W4SeS7 (Cm): finding the biaxial strain in the (100) plane for a given density

Problem: at which biaxial strain in the (100) plane does the density of W4SeS7 (Cm) reach 8.275 g/cm³, to within 0.020 g/cm³? This is answered by calculations with PET-OMat-S+D3(BJ) in UPET. The available settings are -3, -2, -1 and 0 %. Runs cannot be performed anywhere else.

Starting at 0 %, the calculation gives 8.016 g/cm³. So far the result is too low, and stretching a crystal usually lowers its density. This points to −1 %, where we obtain 8.140 g/cm³. A linear estimate from the last two runs puts the target near −2.1 %. We take the closest setting, −2 %, and obtain 8.264 g/cm³. The result agrees with the target of 8.275 g/cm³ within the tolerance, so no further runs are needed.

The table below lists every run described above, in the order in which it was carried out.

| strain (%) | density (g/cm³) |
|---|---|
| 0 | 8.016 |
| −1 | 8.140 |
| −2 | 8.264 |